Which of 13 crystals that contain tellurium reaches a longitudinal speed of sound of 2.9 km/s, within 0.1 km/s? We answer this with PET-MAD-S 1.6 in UPET, calculating one candidate at a time. The mean atomic mass is available in advance for every candidate and appears in the table below.

| candidate | structure | mean atomic mass (u) |
|---|---|---|
| Cs2TeICl5 | I4mm | 77.51 |
| Cu2SiTe3 | Imm2 | 89.66 |
| Zn4TeO7 | F-43m | 41.76 |
| ZnCdSn6Te8 | I4/mmm | 119.43 |
| Sc2Sb2Te5Se | Pm | 105.04 |
| PtPb3TeSe3 | P4/mmm | 147.65 |
| HgCdTe2 | Pmn2_1 | 142.05 |
| ZnAg2GeTe2Se2 | P1 | 95.86 |
| ZnSnTeSe | P4/mmm | 97.67 |
| CdCu2SiTe4 | Aem2 | 97.25 |
| MgZn5Te5S | P3m1 | 85.11 |
| Ag2HgSnTe2S2 | Fmm2 | 106.80 |
| CdHg3Te4 | P-43m | 153.07 |

The search draws on a trend from earlier results: crystals that contain tellurium with a higher mean atomic mass mostly have a lower longitudinal speed of sound.

1. CdHg3Te4 comes first and gives a longitudinal speed of sound of 2.6 km/s.
2. Too low, so we choose HgCdTe2, whose mean atomic mass is lower at 142.05 u. Its result is 2.9 km/s.

With this result inside the tolerance, the search is complete.